The pressure at which HfWMo2N4 (P3m1) reaches a target lattice parameter a

We look for the pressure that brings the lattice parameter a of HfWMo2N4 (P3m1) to 2.8699 Å within 0.0020 Å, using r2SCAN in VASP. Runs are possible at 0, 2.5, 5, 7.5 and 10 GPa, and at no other setting.

At 0 GPa, the first calculation yields 2.8928 Å. We know that pressure usually shortens the lattice parameters. With the current value too high, this points to 5 GPa, which yields 2.8768 Å.

A straight line through the last two runs reaches the target at about 7.2 GPa. The nearest available setting, 7.5 GPa, gives 2.8693 Å. This matches the target 2.8699 Å within the tolerance, so no further run is needed. The search uses three runs.